**Which biaxial strain in the (100) plane gives TaNb2VO8 (P2/m) the density we want?**

I want the density of TaNb2VO8 (P2/m) to come to 6.466 g/cm³, within 0.006 g/cm³, and I search for the biaxial strain in the (100) plane that achieves this with PBE calculations in Quantum ESPRESSO. Keep in mind that the calculations cover just -1.5, -1, -0.5 and 0 %. Values in between were not computed.

I start at 0 % and get 6.449 g/cm³.

The value so far is too low. Since stretching a crystal usually lowers its density, I know which side to search on, and I try −1 % next. It gives 6.505 g/cm³.

Drawing a straight line through the last two results, I expect the target near −0.30 %. I run the closest available setting, −0.5 %, and get 6.477 g/cm³.

The search ends without a match. The target of 6.466 g/cm³ lies between the results for −0.5 % and 0 %, which are neighbours, yet both miss the tolerance. I report −0.5 % as the closest, with 6.477 g/cm³. Interpolating linearly between the two gives about −0.30 %.